Using PBEsol in VASP 6.6.1, we will calculate the formation energy of 11 crystals that contain ruthenium one by one until we find one at -0.45 eV/atom, allowing a deviation of 0.05 eV/atom.

From earlier calculations we already know the mean nearest-neighbour distance of each candidate. The table lists them.

```
candidate           mean nearest-neighbour distance (Å)
ZrRuN2 (P-3m1)                                   2.1843
Fe2CoPt2Ru3 (Pmm2)                               2.5802
Ni3RuGe4 (Pm)                                    2.3615
Zr6HfRuN8 (P2/m)                                 2.2194
Ti2Ru2CN (I-4m2)                                 2.0294
RuGePb2O6 (I4/m)                                 2.0575
MgZrZnRu (F-43m)                                 2.7748
GaCuRu (I4mm)                                    2.5335
Al6Cu2Ru (Cmmm)                                  2.4964
Ru2MoSi6 (I4/mmm)                                2.5084
RuMo (Amm2)                                      2.6674
```

Since earlier results for crystals that contain ruthenium show that a larger mean nearest-neighbour distance mostly comes with a higher formation energy, the mean nearest-neighbour distance gives us a hint about where to look. We begin with ZrRuN2. Its calculated formation energy is -0.54 eV/atom. Because the result is too low, we choose Zr6HfRuN8, whose mean nearest-neighbour distance of 2.2194 Å is larger. Its result is -1.66 eV/atom. The result for Zr6HfRuN8 moved away from the target, against the rule of thumb. So mean nearest-neighbour distance is not all that counts, and the search continues. Because the result is too low, we choose RuMo, whose mean nearest-neighbour distance of 2.6674 Å is larger. Its result is 0.17 eV/atom. Using a straight line through the two latest results, the estimate is a mean nearest-neighbour distance of about 2.5156 Å. Of the candidates left, Ru2MoSi6 (2.5084 Å) is closest, and its result is -0.42 eV/atom. This is the crystal we were looking for, so the search is finished.